Using PBE+D3(BJ) in PySCF, I searched for the biaxial strain in the (001) plane at which GaAlN2 (P-4m2) has a minimum direct gap of 2.831 eV, within 0.005 eV. I had relaxed the crystal structures with PBEsol before these calculations. Calculations are possible at 0, +0.8, +1.6 and +2.4 % only, and at no other setting.

I started at 0 %, which gives 2.892 eV. My first run used a setting at one end of the range, and its value came out too high. That leaves only the settings on one side, so I ran +1.6 % next. It gives 2.830 eV. That result lies close enough to the target of 2.831 eV, and the search stops after two runs. From an interpolation between the runs, I estimate that exactly 2.831 eV is reached near +1.574 %.